Determination of the biaxial strain in the (001) plane that yields a prescribed volume per atom in Zn2HgSn3P6 (P-4m2)

Calculations with PBE in VASP are used to find the biaxial strain in the (001) plane for which Zn2HgSn3P6 (P-4m2) attains a volume per atom of 24.87 Å³, to within 0.07 Å³. The settings considered here are restricted to -3, -1.5, 0, +1.5 and +3 %.

The first run, at 0 %, yields 24.22 Å³.

It is known that stretching a crystal usually gives it more volume. With the current value too low, the calculation was therefore repeated at +3 %, which yielded 24.90 Å³. With this value, the target of 24.87 Å³ is met within the tolerance, so the search was ended after two runs.